# Search among crystals that contain aluminium for a target effective electron mass

Which of 9 crystals that contain aluminium has an effective electron mass of 0.088 mₑ, within 0.010 mₑ? To answer this, I calculated the effective electron mass of one candidate after another with PBEsol+D3 in SIESTA. The structures used here are those obtained from an earlier relaxation with r2SCAN.

For reference, the candidates and their band gap, known from earlier calculations, are:

```
candidate   structure  band gap (eV)
Al2O3            R-3c           6.19
AlInO3            R3c           2.39
AlIn3O6            R3           1.68
Al2Ga3InN6         R3           2.05
AlGaAg2Te4        I-4           0.75
AlGa2In3P6         Pm           1.15
Al2In3P5        I-4m2           1.24
AlGaAg2S4         I-4           1.64
Al2SiO5           P-1           5.63
```

Among crystals that contain aluminium, a larger band gap has mostly gone with a larger effective electron mass in earlier results, and I chose candidates accordingly.

For the first candidate, AlIn3O6, the calculation gives 0.200 mₑ. Since the result exceeds the target, the next candidate has a smaller band gap. I took AlGaAg2Te4 (0.75 eV) and obtained 0.082 mₑ. That is within the tolerance of the target, and I stopped the search at this crystal.